Task: among 11 crystals of three elements, find one with an effective hole mass of 1.517 mₑ ± 0.060 mₑ. Each candidate is calculated separately with PBEsol in CP2K. Relaxation of the structures had been done earlier, with r2SCAN.

Earlier calculations give the following minimum direct gaps for the candidates.

| candidate | structure | minimum direct gap (eV) |
|---|---|---|
| Ta2MoO8 | Cmm2 | 1.518 |
| Ag3SnP7 | P2_1/m | 0.598 |
| HgPb3S4 | P3m1 | 0.807 |
| ZrGe2O6 | Immm | 0.893 |
| SiSn3O8 | P2/m | 1.274 |
| ScIn5N6 | R3 | 0.539 |
| SnSiO4 | P321 | 2.507 |
| ZrGeO4 | P2_1/c | 2.449 |
| SiGe3O8 | P2/m | 2.138 |
| YNbO4 | P-4m2 | 2.033 |
| YNbO4 | P2/c | 3.723 |

Among crystals of three elements, a larger minimum direct gap has mostly gone with a larger effective hole mass in earlier results, and the search uses this.

1. Starting with SiGe3O8, the effective hole mass comes out at 1.289 mₑ.
2. The value falls short of the target, so the next candidate has a larger minimum direct gap. SnSiO4, at 2.507 eV, gives 1.521 mₑ.

That is the crystal sought. Search complete after two runs.